### Target band gap of SnSiO4 (P2) by varying the biaxial strain in the (001) plane

At which biaxial strain in the (001) plane does the band gap of SnSiO4 (P2) reach 2.540 eV, within 0.005 eV? Calculations with LDA in GPAW 26.7.0 answer this. These calculations use structures relaxed with PBEsol. Runs are available only at -2, -1, 0, +1 and +2 %.

The first run, at +2 %, gives 2.613 eV. Since the first run was already at an end of the range and came out too high, all remaining settings lie on one side. +1 % is next and gives 2.598 eV.

From a straight line through the last two runs, the estimate is −2.9 %. The run at −2 %, nearest to it, gives 2.510 eV. A straight line through the last two runs reaches the target near −1.0 %. The nearest available setting, −1 %, gives 2.542 eV. That is within tolerance, so no further run is needed. The search took four runs.